The aim was to find, among 14 point defects in crystals that contain nitrogen, one whose defect formation energy is 5.6 eV to within 0.3 eV, calculating candidates one after another with r2SCAN in the unnamed plane-wave code. The table below lists the outward shift of the neighbours of each candidate, as known from earlier calculations.

```
candidate    crystal structure                                                                  defect  mean outward shift of neighbours (Å)
VW2N3                     Amm2                               W vacancy (site 1 of 2), cell of 29 atoms                                  0.07
YSc2InN4                 I-4m2  In vacancy, −0.75% biaxial strain in the (001) plane, cell of 39 atoms                                  0.13
ScGaN2                    R-3m                                      N-on-Ga antisite, cell of 28 atoms                                  0.11
Zr3Hf2N5                  C2/m                              Zr vacancy (site 1 of 2), cell of 29 atoms                                  0.08
TaNb3N4                   Imm2                     N vacancy (next to 5 Nb and 1 Ta), cell of 31 atoms                                 -0.01
Sc3Ga2InN6                P3m1                              Ga vacancy (site 1 of 2), cell of 47 atoms                                  0.13
GaInN2                    P3m1                     N vacancy (next to 3 Ga and 1 In), cell of 35 atoms                                  0.04
In4PN3                   P-43m                                             P vacancy, cell of 31 atoms                                 -0.22
ScAlIn3N5                  R3m                               N vacancy (site 1 of 5), cell of 29 atoms                                  0.02
HfTi2CN2                I4/mmm                                     Ti-on-Hf antisite, cell of 30 atoms                                 -0.04
Al5GaAs3P2N                 Cm                        P-on-As antisite (site 2 of 3), cell of 36 atoms                                 -0.06
YInN2                   P4/mmm                                      Y-on-In antisite, cell of 32 atoms                                  0.01
Zr3N4                    Fd-3m                                             N vacancy, cell of 27 atoms                                  0.08
CrMoCN                   P-6m2                                            Mo vacancy, cell of 31 atoms                                  0.00
```

For point defects in crystals that contain nitrogen, earlier results show a higher defect formation energy mostly where the outward shift of the neighbours is larger, so this trend guides the search.

The search began with the N vacancy in TaNb3N4, with a result of 3.3 eV. Since the result is too low, we chose the W vacancy in VW2N3, whose outward shift of the neighbours is larger at 0.07 Å, and obtained -2.6 eV. Against the rule of thumb, the W vacancy in VW2N3 took the value further from the target, which shows that the outward shift of the neighbours alone does not decide the outcome. The search went on. Since the result is too low, we chose the Ga vacancy in Sc3Ga2InN6, whose outward shift of the neighbours is larger at 0.13 Å, and obtained 5.8 eV. The result falls within the tolerance, so this is the crystal the search was looking for.